### Tuning SiGe4Sn3 (P3m1) to a wanted mean nearest-neighbour distance by varying the biaxial strain in the (11-20) plane

The question is at which biaxial strain in the (11-20) plane the mean nearest-neighbour distance of SiGe4Sn3 (P3m1) reaches 2.5115 Å, within 0.0040 Å. I answered it with PBEsol calculations in VASP 6.6.1. For this one, runs can be done at -3.6, -2.4, -1.2 and 0 % and nowhere in between.

I started at 0 %, which gives 2.5225 Å. At this point the result is too high. The physics helps here: stretching a crystal usually moves its atoms apart. So −2.4 % is the sensible next step, and it returns 2.4931 Å. Drawing a straight line through the last two points puts the target near −0.9 %. The closest setting I can use is −1.2 %, and it gives 2.5043 Å. This is a case where the available settings are simply too coarse. The results for the neighbours −1.2 % and 0 % bracket 2.5115 Å, but neither is within tolerance. The nearest is −1.2 %, at 2.5043 Å. A straight-line interpolation between the two suggests about −0.7 %.